# Tuning the strain normal to the plane of Zn4TeSe2S (Pm) by biaxial strain in the (010) plane

The workflow varies the biaxial strain in the (010) plane for Zn4TeSe2S (Pm). It stops when the calculated strain normal to the plane is within 0.10 % of 1.00 %. All runs use PET-MAD-S 1.6 in UPET. Calculations are restricted to the settings -1.5, -0.75, +0.75 and +1.5 %.

The starting setting is +0.75 %. The calculated value there is -0.57 %. The current value is too low. It is known that a crystal that is stretched in a plane usually gets thinner across it. The search therefore moves to -1.5 %, which gives 1.04 %. The target of 1.00 % is reached within the tolerance. The search stops after two runs. Interpolation gives about -1.444 % as the setting for exactly 1.00 %.